This section finds the share of Ga replaced by Mg that gives AlGa2Sb3 (C222_1) a maximum gap near the Fermi level of 0.869 eV, within 0.005 eV. All runs used r2SCAN as implemented in the unnamed plane-wave code. Only 0, 6.25, 12.5 and 25 % are available as settings for the runs.

At 25 %, the result is 0.712 eV.
Since the first run used an extreme setting and came out too low, the search could only continue in one direction. 12.5 % was next and gave 0.714 eV.
The step was in the right direction but too short. A run at 6.25 % gives 0.859 eV.
The value moved toward the target but did not reach it. The next run, at 0 %, gives 0.872 eV.
At 0 %, the value of 0.872 eV meets the target of 0.869 eV.

We list the runs in the table below. They appear in the order in which they were made.

| share replaced (%) | max. gap near the Fermi level (eV) |
|---|---|
| 25 | 0.712 |
| 12.5 | 0.714 |
| 6.25 | 0.859 |
| 0 | 0.872 |